**Searching films with (0001) faces for a wanted work function**

Using LDA in VASP 6.6.1, we calculate the work function of 11 films with (0001) faces one by one until we find a work function of 4.5 eV within 0.1 eV. The mean nearest-neighbour distance of every candidate is already known from previous calculations. The values are collected here:

| candidate | crystal structure | film | mean nearest-neighbour distance (Å) |
|---|---|---|---|
| Ni(0001) | hcp | 16.1 Å | 2.41 |
| TaSi(0001) | P6_3/mmc | 9.8 Å | 2.45 |
| LiHg3(0001) | P6_3/mmc | 4.7 Å | 3.02 |
| NiCu(0001) | – | 8 Å, Cu at the surface | 2.42 |
| MoSi2(0001) | P6_222 | 8.8 Å | 2.47 |
| Mg3Cd3Sn2(0001) | – | 10 Å, Cd at the surface | 3.07 |
| FeNi(0001) | – | 8 Å, Fe at the surface | 2.41 |
| GaP(0001) | R-3m | 18.9 Å | 2.29 |
| Mg3In3Sn2(0001) | – | 10 Å, In at the surface | 3.05 |
| Ti3Pb(0001) | P6_3/mmc | 7.0 Å | 2.82 |
| La3Sc(0001) | P6_3/mmc | 8.5 Å | 3.36 |

Previous results for films with (0001) faces indicate that the work function is mostly smaller when the mean nearest-neighbour distance is larger. That helps us choose among the candidates.

1. The first candidate is NiCu(0001), and its work function comes out as 5.3 eV.
2. The value exceeds the target, so Ti3Pb(0001), with a larger mean nearest-neighbour distance of 2.82 Å, comes next and gives 4.4 eV.

This crystal matches the target of 4.5 eV, and the search ends after two runs.